We search 11 crystals of two elements for a minimum direct gap of 0.6 eV within 0.1 eV. The minimum direct gap of each candidate is calculated separately with PBE0 in VASP. The crystal structures had been relaxed beforehand with a different method, LDA.

The mean atomic mass is available for all candidates and appears in the following table.

```
candidate           mean atomic mass (u)
SiGe3 (P-3m1)                      61.49
HgTe (wurtzite)                   164.09
InP (wurtzite)                     72.90
AlN (wurtzite)                     20.49
Si2Sn (P3m1)                       58.29
GeO2 (rutile)                      34.88
TiO2 (I4_1/amd)                    26.62
FeS2 (Pnnm)                        39.99
MgTe (zinc blende)                 75.95
SnO2 (I4_1/amd)                    50.24
ScN (P6_3/mmc)                     29.48
```

The choice of candidates is guided by earlier results for crystals of two elements. In these, the minimum direct gap is mostly smaller when the mean atomic mass is higher.

The search starts with MgTe, which gives 4.1 eV. Too high a result calls for a higher mean atomic mass. The candidate HgTe, at 164.09 u, gives 0.6 eV. This crystal is the one that was sought. Its value matches the target of 0.6 eV within the tolerance.